Finding the biaxial strain in the (11-20) plane that gives Zr2Nb3C2N3 (R3m) a chosen volume per atom

The question is which biaxial strain in the (11-20) plane brings the volume per atom of Zr2Nb3C2N3 (R3m) to 11.63 Å³, within 0.03 Å³. Calculations with PET-OMat-S in UPET answer it. The available settings are -2, -1, 0, +1 and +2 %. No others can be run.

The first run, at 0 %, gives 11.69 Å³. So far the result is too high. Since stretching a crystal usually gives it more volume, the next setting is -2 %. It gave 11.41 Å³. The target is bracketed by -2 % and 0 %. The setting -1 % sits between them and gives 11.55 Å³. No setting meets the target. The neighbouring settings -1 % and 0 % bracket 11.63 Å³. Neither result is within the tolerance. The closer one is 0 %, at 11.69 Å³. A straight line between the two reaches 11.63 Å³ at about -0.4 %.